The target is a maximum zone-centre phonon frequency without LO shift of 549 cm⁻¹ ± 5 cm⁻¹ for Y2ScInN4 (I4/mmm). The biaxial strain in the (110) plane is varied and each setting is evaluated with PBE in the unnamed plane-wave code. Calculations are available only at the following settings: -2, -1, 0, +1 and +2 %.

At 0 %, the initial calculation yields 502 cm⁻¹. Too low. To determine the trend, a second run is made at -2 %, yielding 552 cm⁻¹. As this is within tolerance of the target value, no further runs are needed. Interpolating between the calculated points, 549 cm⁻¹ is reached at about -1.88 %.